We want the pressure at which SbTe3 (R3m) has a lattice parameter c of 24.8387 Å, within 0.0600 Å. The calculations for this are done with PBEsol in GPAW. The available settings are 0, 2, 4 and 8 GPa, and runs can only be done at these values.

For a start, we try 0 GPa, which gives 24.5519 Å. Here is what we know so far: the first run used the end of the range, and its value is too low. The remaining settings all lie on one side of it. Trying 4 GPa next, we get 24.9584 Å.

If we draw a straight line through the last two results, it hits the target at about 2.8 GPa. We run the nearest available setting, 2 GPa, and get 24.6810 Å. Neither 2 GPa nor 4 GPa gets within the tolerance, even though the target of 24.8387 Å lies between their results and no setting lies between them. We take 4 GPa as the closest, with 24.9584 Å. For a rough idea, a straight line between the two results meets the target at about 3.1 GPa.